# Exercise: the shear modulus of AlSb (zinc blende) as a function of the share of Sb replaced by P

For AlSb (zinc blende), we look for the share of Sb replaced by P at which the shear modulus comes to 32 GPa, allowing a deviation of 1 GPa. Each run uses PBE in VASP 6.6.1. Calculations are available only at the following settings: 0, 25, 50, 75 and 100 %.

We begin at 75 % and obtain 41 GPa.
The value is too high, but one result does not show the direction. A second run at 100 % gives 47 GPa.
The value moved away from the target. Going to the other side, to 25 %, yields 32 GPa.
Since this result is within the tolerance of the target, no further run is needed.